### Target in-plane stress for SiGe2Sn (P3m1): search over biaxial strain in the (0001) plane

This search targets an in-plane stress of -2.2 GPa, within 0.2 GPa, for SiGe2Sn (P3m1), varying the biaxial strain in the (0001) plane. All runs use PBE in GPAW 26.7.0. Calculations are available only at the following settings: -1.6, -0.8, +0.8 and +1.6 %.

Run 1 is made at +0.8 % and gives 1.0 GPa. It is known that more stretching needs more tensile stress. As the value was too high, the search moved to -0.8 %, and the result was -1.1 GPa. The linear estimate from the last two runs is about -1.64 %. The run is made at -1.6 %, the nearest available setting, and gives -2.3 GPa. The run at -1.6 % gives -2.3 GPa, which meets the target of -2.2 GPa. The search took three runs.